Finding the pressure that gives Si2Ge3Sn (P3m1) a desired density

Suppose we need the density of Si2Ge3Sn (P3m1) to be 4.58 g/cm³, within 0.01 g/cm³. Calculations with PET-MAD-S 1.6 in UPET tell us which pressure achieves this. Calculations are available only at the following settings: 0, 1, 2 and 3 GPa.

A first calculation at 1 GPa yields 4.65 g/cm³. With the result too high, we can rely on a simple physical fact: pressure raises the density. The setting that this suggests next is 0 GPa, and it gives 4.58 g/cm³. Since this agrees with 4.58 g/cm³ within the tolerance, the search is complete after two runs.